The biaxial strain in the (010) plane needed for a target density in TiNbCo4 (Pmma)

We want the biaxial strain in the (010) plane at which TiNbCo4 (Pmma) has a density of 8.378 g/cm³, to within 0.010 g/cm³. To find it we run PET-OMat-S in UPET 0.3.1 at several settings. Runs are possible only at 0, +0.8, +1.6 and +2.4 %.

Our first setting is +1.6 %. It gives 8.207 g/cm³. Our last value was too low, and since stretching a crystal usually lowers its density, we know where to look next. The run at +0.8 % gives 8.290 g/cm³. A linear estimate from the last two runs points to about -0.05 %. We run at the closest available setting, 0 %, and get 8.375 g/cm³. The result lies within the tolerance, and we stop the search at this point.